This brief records a search for the share of Zn replaced by Cd that brings the mean nearest-neighbour distance of ZnS (zinc blende) to 2.423 Å, to within 0.010 Å, using r2SCAN as implemented in the unnamed code. The runs were restricted to 0, 25, 50, 75 and 100 %, and no other settings can be evaluated.

Starting at 100 %, the value obtained is 2.545 Å. An extreme setting was used for the first run, and the resulting value exceeded the target. The remaining settings all lie on one side of it. Of these, 50 % came next and gave 2.398 Å. Between 50 % and 100 % the target must be crossed, and 75 % is therefore taken next. It returns 2.425 Å. This meets the target within the tolerance. The search concludes after three runs. Interpolation between the calculated points gives about 73.1 % for a value of exactly 2.423 Å.